The question: which of 14 crystals that contain platinum has a formation energy of -0.4575 eV/atom, within 0.0300 eV/atom? The formation energy is calculated with rev-vdW-DF2 in CP2K, for one candidate at a time. For each candidate we already have the mean atomic mass:

```
candidate           mean atomic mass (u)
PtSnSe2S2 (Cm)                      89.3
Pt2SiSn (Pmn2_1)                   134.2
ScPt (CsCl type)                   120.0
HfPtSe3S (P3m1)                    107.1
InPt2Sb (Pmn2_1)                   156.7
PtMoS4 (P2/m)                       69.9
PtWMo2 (P4/mmm)                    142.7
ZrPtAs2Br2 (Pm)                     99.3
InPt2Bi (Pmn2_1)                   178.5
PtSnS4 (P3m1)                       73.7
PtReS4 (C2/m)                       84.9
InPt2As (Pmn2_1)                   145.0
Cs2Pd2PtSe4 (Fmmm)                 110.0
Pt3Te4Se2 (R3)                     139.3
```

Among crystals that contain platinum, a higher mean atomic mass mostly goes with a higher formation energy. We use this to choose the next candidate. Our first choice is Cs2Pd2PtSe4. The calculation gives -0.7015 eV/atom. A higher mean atomic mass should bring the value up. So we try Pt3Te4Se2, at 139.3 u. The result is -0.3831 eV/atom. A straight line through the last two results puts the target at a mean atomic mass of about 132.5 u. Of the candidates left, Pt2SiSn comes nearest, at 134.2 u, and it gave -0.4672 eV/atom. So this crystal is the one sought. We stop here.